The goal is a pressure of −2.1 GPa for GaP (zinc blende), within 0.5 GPa. We look for the volume per atom that gives it. The runs use r2SCANh in VASP. The catch is that runs exist for 19.026, 19.836, 20.244, 20.645 and 21.05 Å³ and for nothing in between.

First try: 20.244 Å³. That gives −0.4 GPa. The value came out too high. What we know is that a smaller volume means a higher pressure. So 21.05 Å³ is the sensible next step. It gives −3.3 GPa. The last two runs define a straight line. That line reaches the target around 20.72 Å³. So we go to 20.645 Å³, which gives −1.8 GPa. This meets the target −2.1 GPa within the tolerance. No more runs are needed.

This table puts every run from the text in one place. It keeps the order in which they ran.

```
volume per atom (Å³)	pressure (GPa)
20.244	-0.4
21.05	-3.3
20.645	-1.8
```